Calculations with PBEsol, run in VASP 6.6.1, were set up to find the biaxial strain in the (010) plane at which the in-plane stress of PdPt3Si4 (Pm) reached −1.87 GPa, give or take 0.50 GPa. Only a fixed set of settings was available for the simulations: -2, -1, +1 and +2 %.

The search began at +2 %, which gave 4.53 GPa.
With the current value too high, the search drew on a basic fact: more stretching needs more tensile stress. Following it, the next run was made at +1 % and gave 2.26 GPa.
According to a linear estimate from the last two points, the target lay at about −0.8 %. The run at −1 %, the nearest setting, gave −2.10 GPa.
This matched −1.87 GPa closely enough, and the search was complete.